At which biaxial strain in the (001) plane does the volume per atom of MgHgPb2As4 (I-4) come to 29.28 Å³, within 0.01 Å³? Calculations with MACE-MPA-0+D3(BJ) in MACE 0.3.16 are used to answer this. Runs are possible at -0.5, 0, +0.5 and +1 % only, so the answer has to be one of these settings.

The search begins at 0 %, with a result of 29.21 Å³. It is known that stretching a crystal usually gives it more volume. With the current value too low, this points to +1 %, and the result there is 29.34 Å³. A straight line through the last two runs reaches the target at about +0.54 %. The nearest available setting is +0.5 %, which gives 29.28 Å³. This is within the tolerance, and the search ends after three runs.